**Screening crystals that contain palladium for net spin moment per atom**

The search looks among 11 crystals that contain palladium for one with a net spin moment per atom of 1.905 μB, within 0.050 μB. Candidates are calculated one by one with vdW-DF in SIESTA 5.4.2. Structures used here come from an earlier relaxation with PBEsol. Earlier calculations provide the density of states near the Fermi level of all candidates. They are listed here.

| candidate | structure | DOS within 0.2 eV of the Fermi level (states/eV per atom) |
|---|---|---|
| CoPd | P4/mmm | 1.229 |
| CoPd | Pmma | 1.101 |
| Co2NiPd | P2_1/m | 0.952 |
| MnFePd6 | P4/mmm | 0.677 |
| FeNi3Pd2 | P4mm | 1.330 |
| Co2Pd | Immm | 1.107 |
| MnFeNi3Pd3 | Pmm2 | 0.694 |
| Ni2Pd | C2/c | 1.586 |
| CoNi2Pd2 | R3m | 1.317 |
| Fe3Pd | Cu3Au type | 1.066 |
| Fe2PdPt | Pmmm | 0.632 |

Earlier data on crystals that contain palladium show that the net spin moment per atom is mostly smaller where the density of states near the Fermi level is higher. This holds for crystals that contain palladium and directs the search.

A first calculation for Fe3Pd yields 2.090 μB.

The result exceeds the target. CoPd (P4/mmm), whose density of states near the Fermi level is higher at 1.229 states/eV per atom, follows and gives 1.082 μB.

The last two results, joined by a straight line, point to a density of states near the Fermi level of about 1.096 states/eV per atom. CoPd (Pmma), at 1.101 states/eV per atom, is the closest left and gives 1.097 μB.

Closest result: Fe3Pd, with 2.090 μB. According to the results and the search rule, the wanted density of states near the Fermi level lies between 1.066 states/eV per atom and 1.101 states/eV per atom. None of the untried candidates has a value there.